Screening crystals that contain yttrium for a target maximum zone-centre phonon frequency without LO shift

The task is to find, among 11 crystals that contain yttrium, a crystal whose maximum zone-centre phonon frequency without LO shift is 183.06 cm⁻¹ to within 20.00 cm⁻¹. The maximum zone-centre phonon frequency without LO shift is computed with PBEsol in VASP, one crystal after another.

From earlier calculations we have the following values of mean nearest-neighbour distance for the candidates.

```
candidate  structure  mean nearest-neighbour distance (Å)
Cs2NaYBr6      Fm-3m                                3.007
YInN2           Cmmm                                2.341
Ba2YSbO6       Fm-3m                                2.212
YAlO3         I4/mcm                                1.961
YTiGa         P4/nmm                                2.816
YSbO4       I4_1/amd                                1.954
YGa3N4          P3m1                                1.978
YScAl2O6        Imm2                                1.934
YSc          WC type                                3.321
Na3CaYSe4      P-43m                                2.792
YIn5N6         P-3m1                                2.341
```

In earlier work on crystals that contain yttrium, crystals with a larger mean nearest-neighbour distance mostly had a lower maximum zone-centre phonon frequency without LO shift. We rely on this trend, within crystals that contain yttrium, to pick the next candidate.

We start with YGa3N4 and obtain 718.95 cm⁻¹. That is too high, so the next candidate has a larger mean nearest-neighbour distance: Cs2NaYBr6, with 3.007 Å. It gives 201.05 cm⁻¹. This is the crystal that meets the target of 183.06 cm⁻¹, so the search is complete.